Identifying one of the crystals that contain copper with a specified transverse speed of sound

Target for this search: a transverse speed of sound of 3.00 km/s, within 0.04 km/s, among 12 crystals that contain copper. The candidates are calculated one by one with SevenNet-l3i5 in SevenNet. The mean atomic mass of each candidate, known beforehand, is given in the table below.

```
candidate	structure	mean atomic mass (u)
ZnCdCu2O4	P4/mmm	46
TiCuSb	P6_3/mmc	78
NiCuSn8	C222	107
Y3GaCu4O8	C2/m	45
CoCu	Cmmm	61
ErYCu2	Heusler	96
Cu2Ir2W3Mo	Pm	145
AlCuTe2	R-3m	86
ZnCu2GeTe4	Aem2	97
VCr4CuS8	F-43m	41
CuIrW2	Pmm2	156
CaCuSe2	P4/mmm	65
```

Previous results for crystals that contain copper point to an opposing tendency, namely that a higher mean atomic mass mostly accompanies a lower transverse speed of sound. This informs the choice.

The search began with CuIrW2. Its transverse speed of sound came out as 1.78 km/s. Too low. Following the rule of thumb, TiCuSb was chosen next for its lower mean atomic mass of 78 u, and it gave 2.02 km/s. The result falls short of the target. The next candidate is therefore VCr4CuS8, whose mean atomic mass is lower at 41 u. Its result was 2.99 km/s. The result matches the target of 3.00 km/s, so this is the crystal that was looked for. The search took three runs.